# Screening of films with (001) faces that contain germanium by ionisation energy

A crystal with an ionisation energy of 5.2 eV (tolerance 0.1 eV) is sought among 10 films with (001) faces that contain germanium. Each candidate is calculated in turn, using PBE in VASP 6.6.1. Geometries: relaxed earlier with PBEsol. Earlier calculations give the band gap of all candidates. They are collected in the following table.

```
candidate        crystal structure                   film  band gap (eV)
Si3Ge2(001)                   C2/m       16.0 Å, H-capped          0.812
ZrGeO4(001)                 I4_1/a                 13.2 Å          3.952
SiGeN2O(001)                  P2_1                  9.6 Å          2.701
Ge3Sn3S4O8(001)                  –  8 Å, S at the surface          0.515
Ge(001)                   P4_32_12        8.8 Å, H-capped          1.390
GeTe(001)                rock salt                  4.3 Å          0.358
Ge2SnO6(001)                  C2/c                  8.0 Å          1.075
MgGeO3(001)                   C2/c                 10.2 Å          2.460
Al4GeO8(001)                  C2/m                  7.6 Å          1.850
SiGe(001)                     C2/c        5.6 Å, H-capped          2.133
```

For films with (001) faces that contain germanium, a larger band gap has mostly been found together with a higher ionisation energy in earlier results. The next candidate was selected on this basis.

Starting with MgGeO3(001), an ionisation energy of 6.3 eV is obtained. Above target, hence a candidate with a smaller band gap: Ge(001) (band gap 1.390 eV) gives 5.1 eV. This matches the target within the tolerance, and the search ends with this crystal.